The question now is which of 11 films that contain gallium has a surface energy of 1.76 J/m², to within 0.04 J/m². I calculate the surface energy with PBE in VASP, one candidate at a time.

Here is the mean nearest-neighbour distance of each candidate, as found in earlier calculations.

| candidate | crystal structure | film | mean nearest-neighbour distance (Å) |
|---|---|---|---|
| SrZrGaSb(010) | Amm2 | 6.3 Å | 2.814 |
| GaCo2As(001) | P2_1 | 14.2 Å | 2.347 |
| Al2GaSbAs2(11-20) | P3m1 | 8.4 Å | 2.505 |
| CaGa2Sb2(11-20) | R-3m | 4.4 Å | 2.682 |
| GaInSb2(010) | Cm | 11.6 Å | 2.918 |
| Zn2GaNi3(110) | P4/mmm | 5.9 Å | 2.451 |
| GaIn2As2N(100) | I-4m2 | 8.0 Å | 2.326 |
| Al4GaP5(100) | I-4 | 13.1 Å | 2.340 |
| Al3Ga2As2P3(11-20) | R3m | 7.9 Å | 2.384 |
| AlGaAg2O4(11-20) | P-3m1 | 4.5 Å | 1.904 |
| Ga3AlN4(11-20) | P3m1 | 6.4 Å | 1.873 |

Within films that contain gallium, earlier results point to a trend: the mean nearest-neighbour distance and the surface energy mostly move in opposite directions. I choose the next candidate with this in mind.

For Al3Ga2As2P3(11-20), the first candidate, I find 0.73 J/m². Too low, then. I move to Ga3AlN4(11-20), whose mean nearest-neighbour distance is smaller at 1.873 Å, and get 1.74 J/m². That meets the target 1.76 J/m² within the tolerance, so the search ends with this crystal.